In this example, runs with PBE in VASP are made at different settings of strain along [010] under uniaxial stress until the density of MnCoSO (Cm) lies within 0.005 g/cm³ of 4.898 g/cm³. The setting can take only the values -2, -1, 0, +1 and +2 %, and each run uses one of these.

A first calculation at +1 % gives 4.885 g/cm³. The value so far is too low. Since stretching a crystal usually lowers its density, the next setting is -1 %, which gives 4.934 g/cm³. The last two results, joined by a straight line, meet the target at about +0.5 %. At 0 %, the available setting closest to this, the result is 4.912 g/cm³. No setting meets the target. The target of 4.898 g/cm³ lies between the results for 0 % and +1 %, which are neighbouring settings, but neither result is within the tolerance. The closest is +1 %, with 4.885 g/cm³. A straight line between the two results reaches 4.898 g/cm³ at about +0.5 %.

For reference, the runs described so far are listed below in chronological order.

```
strain (%)  density (g/cm³)
1                     4.885
-1                    4.934
0                     4.912
```